# The Debye temperature of crystals that contain antimony: a search for a target value

Calculations with MACE-MPA-0 in MACE 0.3.16 are used to search 12 crystals that contain antimony. The target is a Debye temperature of 523.3 K, with a tolerance of 10.0 K. One candidate is calculated at a time. The mean atomic mass requires no new calculation. The table shows it for every candidate.

| candidate | structure | mean atomic mass (u) |
|---|---|---|
| Al6SbN5 | Cm | 29 |
| LiSbSe2 | Pmmn | 72 |
| Bi5Sb3 | R3m | 176 |
| In5Sb2P3 | Cm | 91 |
| Al3SbP2 | P3m1 | 44 |
| Al4SbPN2 | Pm | 36 |
| InSb2BrO4 | P4/mmm | 63 |
| GaInSb2 | Pmn2_1 | 107 |
| InBiSbAs | R3m | 130 |
| In4SbAs2P | I-4 | 95 |
| GaIn2Sb2P | I-4m2 | 96 |
| Pt4SbP7 | R3 | 93 |

Among crystals that contain antimony, a higher mean atomic mass mostly goes with a lower Debye temperature. We use this to guide the search.

1. A first calculation, for Al4SbPN2, gives a Debye temperature of 427.3 K.
2. The value is too low. A lower mean atomic mass is called for, so Al6SbN5 comes next (29 u). The result is 517.4 K.

With this result the target is met. The search ends here.